**Locating the thickness of a film with (0001) faces at which TiC (P6_3/mmc) attains a prescribed mean nearest-neighbour distance**

The question here is at which thickness of a film with (0001) faces the mean nearest-neighbour distance of TiC (P6_3/mmc) reaches 2.081 Å, within 0.001 Å, and calculations with PBE in GPAW are used to answer it. Only the settings 4.3, 8.6, 12.9 and 17.2 Å are open to calculation, which means that the value in question has to be located within this fixed set.

The search opens with a run at 17.2 Å, which gives 2.083 Å. The search began at an end of the available settings, where the result proved too high. With every remaining option on the opposite side, the natural next step was 12.9 Å, and it produced 2.081 Å. This lies within the tolerance, and the search ends here.